Here we look for the pressure at which the Fermi velocity of AlCuAg2 (P4/mmm) equals 11.05 ×10⁵ m/s, within 0.01 ×10⁵ m/s, based on PBE calculations in FLEUR. Each crystal structure had first been relaxed with PBEsol, and these calculations build on that. Runs are available only at the following settings: 0, 4, 8 and 16 GPa.

The search starts at 0 GPa, which gives 11.00 ×10⁵ m/s.
Since the first value, taken at one end of the available settings, was too low, the remaining candidates all lie on a single side. Next comes 8 GPa, and it gives 11.10 ×10⁵ m/s.
Drawing a straight line through the last two results puts the target near 4.0 GPa. The closest setting on offer is 4 GPa, and it gives 11.05 ×10⁵ m/s.
This result is close enough to the target of 11.05 ×10⁵ m/s, and the search stops after three runs.